The question is at which biaxial strain in the (0001) plane the density of Cd2SeS (R3m) reaches 4.940 g/cm³, within 0.004 g/cm³. I answered it with PBE calculations in VASP 6.6.1. You can't pick an arbitrary value here. Runs are possible only at 0, +0.5, +1 and +1.5 %.

The run at 0 % is the starting point, and it yields 4.995 g/cm³. At this point the result is too high. The physics helps here: stretching a crystal usually lowers its density. So +0.5 % is the sensible next step, and it returns 4.966 g/cm³. A straight line through the last two runs reaches the target at about +0.95 %. The nearest available setting is +1 %, which gives 4.938 g/cm³. The result is within the tolerance around the target, which ends the search after three runs.

To keep things easy to follow, all runs are collected below in the order they were done.

<table>
<tr><th>strain (%)</th><th>density (g/cm³)</th></tr>
<tr><td>0</td><td>4.995</td></tr>
<tr><td>0.5</td><td>4.966</td></tr>
<tr><td>1</td><td>4.938</td></tr>
</table>